Goal: the pressure at which the minimum direct gap of GeSe2 (I-42d) reaches 1.53 eV, within 0.04 eV. Calculations use r2SCAN in the unnamed plane-wave code. The choice is limited to 0, 2, 4, 6 and 8 GPa. Runs at other settings are not possible.

At 6 GPa, the first calculation gives 1.73 eV. The value lies above the target. A second run at 2 GPa should show the direction. It gives 2.16 eV.

A straight line through the last two runs reaches the target at about 7.9 GPa. The nearest available setting is 8 GPa. It gives 1.50 eV. This is close enough. The search is complete after three runs.